### Selection by transverse speed of sound from crystals that contain lanthanum

This section searches 11 crystals that contain lanthanum for a transverse speed of sound of 3.13 km/s ± 0.08 km/s. Calculations use MACE-MPA-0 in MACE 0.3.16, one candidate at a time. The table lists the mean nearest-neighbour distance of every candidate, taken from earlier calculations.

```
candidate,mean nearest-neighbour distance (Å)
NaLaNb2O6 (P4/mmm),2.18
LaTlTe2 (R-3m),3.32
LaSm (R-3m),3.68
La3Y3Ta2O14 (C2),2.13
Sr2LaRuO6 (R-3),2.14
LaYSb2 (R-3m),3.17
La2Ag3Pt3 (Amm2),2.89
LaGdV2O8 (I-4m2),1.86
LaIn6 (P4/nbm),2.99
NaLaSn2O6 (Pmm2),2.16
LaYRu4As4 (C2/m),2.60
```

Among crystals that contain lanthanum, a larger mean nearest-neighbour distance has mostly gone with a lower transverse speed of sound in earlier results, and the search uses this.

First calculated: NaLaSn2O6, with a transverse speed of sound of 3.44 km/s. Above target. A candidate with a larger mean nearest-neighbour distance is taken: LaYRu4As4, mean nearest-neighbour distance = 2.60 Å, giving 2.57 km/s. Linear estimate from the last two results: mean nearest-neighbour distance ≈ 2.32 Å. Nearest remaining candidate: NaLaNb2O6 (2.18 Å), result 3.16 km/s. This crystal is the one that was looked for.